### Determination of the share of Mg replaced by Cd at which MgZnSeS (P3m1) attains a target lattice parameter a

Calculations with PBE in the unnamed code were used to find the share of Mg replaced by Cd that brings the lattice parameter a of MgZnSeS (P3m1) to 4.034 Å within 0.003 Å. The computed settings are restricted to 0, 33.3, 66.7 and 100 %.

At 33.3 %, the first calculation yields 4.047 Å.

The result lies above the target. A second run at 0 %, needed to establish the direction, gives 4.033 Å.

The result agrees with the target of 4.034 Å within the tolerance, so no further runs were made.